# Searching among crystals that contain mercury for a given volume per atom

Which of 11 crystals that contain mercury has a volume per atom of 11.87 Å³, within 0.80 Å³? To find out, the volume per atom is calculated with PET-OMat-S in UPET for one candidate at a time.

Already available for all candidates is the mean atomic mass, listed in the following table.

```
candidate           mean atomic mass (u)
MgHg2N2 (P-3m1)                       91
Mg3Hg2O5 (R-3m)                       55
CdHg4Te5 (I-4m2)                     155
AgHgAsS3 (Cc)                         80
GaNi5Hg4 (P4/m)                      117
ScHgC2 (P4/nmm)                       67
LaNiHgSi (Cmmm)                      107
HgTe (P3_221)                        164
Cd2Hg2Te3Se (P3m1)                   136
CuAgHgGeSe4 (Ama2)                    95
HgPb4Te4Se (R3m)                     162
```

In the search that follows, one guide is the trend seen earlier for crystals that contain mercury: where the mean atomic mass is higher, the volume per atom is mostly larger as well.

The search starts with CdHg4Te5. Its volume per atom is 36.93 Å³.

The result lies above the target. The next candidate therefore has a lower mean atomic mass, namely ScHgC2 at 67 u, and gives 16.47 Å³.

Above the target as it is, this result calls for a crystal with a lower mean atomic mass. The choice falls on Mg3Hg2O5, with 55 u, which gives 11.73 Å³.

That matches the target of 11.87 Å³ within the tolerance, so this is the crystal that was looked for.